The mean nearest-neighbour distance of TaNbO4 (P2_1/c) and the strain along [100] under uniaxial stress needed to reach a given value

Using r2SCAN in VASP, we search for the strain along [100] under uniaxial stress at which the mean nearest-neighbour distance of TaNbO4 (P2_1/c) equals 2.0005 Å to within 0.0006 Å. The calculations, however, can be carried out only at -3, -1.5, 0, +1.5 and +3 %, so any answer has to come from among these settings.

The first run, at 0 %, gives 2.0032 Å.

To correct a value that is too high, we use the fact that stretching a crystal usually moves its atoms apart. It points to -1.5 % as the next setting, for which we find 2.0008 Å.

The result therefore lies close enough to the target of 2.0005 Å, and we stop after two runs.